Among 9 crystals that contain niobium, one was sought with a formation energy of -2.836 eV/atom, within 0.080 eV/atom. The PBEsol calculations, run in Quantum ESPRESSO, took one candidate at a time.

The table below shows the mean nearest-neighbour distance for every candidate, taken from earlier calculations.

```
candidate,mean nearest-neighbour distance (Å)
ZrTiNb2O8 (Pm),2.029
Ba3SrNb2O9 (P-3m1),2.161
Nb3CN2 (P-3m1),2.190
Ti2NbN3 (Immm),2.106
CaNbO3 (cubic perovskite),2.156
NbMo2N3 (P-3m1),2.169
NbMoSi (P3m1),2.528
K2NbSbO6 (P4/mmm),2.152
Y2Nb2SeSN4 (P-6m2),2.199
```

The choice of candidates drew on a pattern seen earlier in crystals that contain niobium: where the mean nearest-neighbour distance was larger, the formation energy was mostly higher as well.

The calculation for K2NbSbO6, the first candidate, gave -2.098 eV/atom.

With the result too high, the next pick was ZrTiNb2O8, whose mean nearest-neighbour distance was smaller at 2.029 Å. It gave -2.909 eV/atom.

This was the crystal in question, since its value lay within the tolerance of the target.